**Adjusting biaxial strain in its plane to set the minimum direct gap of Mo3Se5S (single layer)**

For Mo3Se5S (single layer), the biaxial strain in its plane giving a minimum direct gap of 1.493 eV, within 0.010 eV, was sought. The runs used PBE in Quantum ESPRESSO. Runs were available for -0.75, 0, +0.75 and +1.5 %, and only for these.

Starting at -0.75 %, the calculation returned 1.569 eV. With the first run at the end of the range and its value too high, only one direction was left to search. The run at +0.75 % followed and returned 1.421 eV. Taking a straight line through the previous two runs, the target lay at about +0.02 %. 0 % was the nearest setting available and gave 1.493 eV. With this the target of 1.493 eV was met within the tolerance, and the search stopped.